Which of 12 crystals of space group Pnma has a band gap of 0.44 eV, to within 0.10 eV? We calculate the band gap for one candidate at a time, using PW91 in SIESTA 5.4.2.

The table below lists the mean atomic mass of each candidate, which is already known.

```
candidate  mean atomic mass (u)
SrH2                         30
CoWP                         91
CuSbSe2                      86
YPt                         142
CaH2                         14
BaH2                         46
NiSi                         43
LaScO3                       46
PtSi                        112
CuSbS2                       62
LiMnPO4                      22
MgH2                          9
```

A helpful pattern from earlier results on crystals of space group Pnma is that a higher mean atomic mass usually comes with a smaller band gap. We follow it when choosing.

The search starts with LaScO3, for which we obtain 3.90 eV.

We are above the target, so we go to YPt, whose mean atomic mass is higher at 142 u. This gives 0.00 eV.

We are below the target, so we go to PtSi, whose mean atomic mass is lower at 112 u. This gives 0.00 eV.

Too low. Following the rule of thumb, we move to a lower mean atomic mass and try CoWP (91 u), which gives 0.00 eV.

That falls short of the target, so we choose a candidate with a lower mean atomic mass, namely CuSbSe2 at 86 u. The calculation gives 0.42 eV.

This lies within the tolerance, so we have found our crystal after five runs.